The task is to find which of 9 crystals of space group Cmcm that contain oxygen has a volume per atom of 12.0 Å³, within 0.2 Å³. We calculate the volume per atom for one candidate at a time with LAK in VASP.

We already know the mean atomic mass of all candidates. Here it is:

| candidate | mean atomic mass (u) |
|---|---|
| SrCaTi2O6 | 32 |
| BaCaTi2O6 | 37 |
| CaTi2PbO6 | 44 |
| MgHf2O5 | 58 |
| MgSiO3 | 20 |
| Li4SiO4 | 13 |
| MgTi2O5 | 25 |
| Li4GeO4 | 18 |
| MgZr2O5 | 36 |

We can use a trend from earlier results here. For crystals of space group Cmcm that contain oxygen, those with a higher mean atomic mass mostly also have a larger volume per atom.

For MgHf2O5, the first crystal we try, the result is 13.3 Å³. The value is above the target, so we go to a lower mean atomic mass. CaTi2PbO6, with 44 u, gives 12.0 Å³. Its value is close enough to 12.0 Å³, which makes it the crystal we wanted. The search took two runs.